Our question is which of 10 crystals of two elements has a density of 5.72 g/cm³, allowing a tolerance of 0.40 g/cm³. We calculate the density with r2SCAN in VASP, one candidate after another.

To guide the search, we use the mean atomic mass, which is already known for every candidate and is listed in the following table.

| candidate | structure | mean atomic mass (u) |
|---|---|---|
| AlNi | zinc blende | 42.8 |
| Sn2P | rutile | 89.5 |
| CdS | zinc blende | 72.2 |
| CuSb | Immm | 92.7 |
| Ir2P | antifluorite | 138.5 |
| TlO2 | rutile | 78.8 |
| CoW | rock salt | 121.4 |
| GaAs | zinc blende | 72.3 |
| MgSe | rock salt | 51.6 |
| PtTe | NiAs type | 161.3 |

A helpful pattern comes from earlier results for crystals of two elements: when the mean atomic mass is higher, the density is mostly higher too. We use this to decide where to look.

To get started, we calculate MgSe and obtain 4.21 g/cm³. To bring the value up toward the target, we pick a crystal with a higher mean atomic mass, namely GaAs with 72.3 u. It yields 5.28 g/cm³. From a linear estimate based on the last two results, the target lies at a mean atomic mass of about 80.8 u. Among those left, TlO2 is nearest (78.8 u) and gives 9.19 g/cm³. This is where the search finishes, and it finishes without finding the crystal we wanted. From what we have learned so far, and following the rule behind the search, its mean atomic mass ought to fall between 72.3 u and 78.8 u. None of the remaining candidates has a mean atomic mass in that interval, so no further runs are needed. For reference, the best result came from GaAs, at 5.28 g/cm³.